Using VASP with PBEsol, runs at several settings were made to find the biaxial strain in the (11-20) plane at which the mean nearest-neighbour distance of GaN (wurtzite) is 1.929 Å, within 0.001 Å. Only the settings -1.6, -0.8, 0, +0.8 and +1.6 % were available for the runs.

The first run, at 0 %, gives 1.945 Å. Physics gives a clear hint here: stretching a crystal usually moves its atoms apart. With the value too high, the next setting to try was -1.6 %, and it produced 1.929 Å. As this falls within the allowed deviation from 1.929 Å, the search stopped here, having taken two runs in total.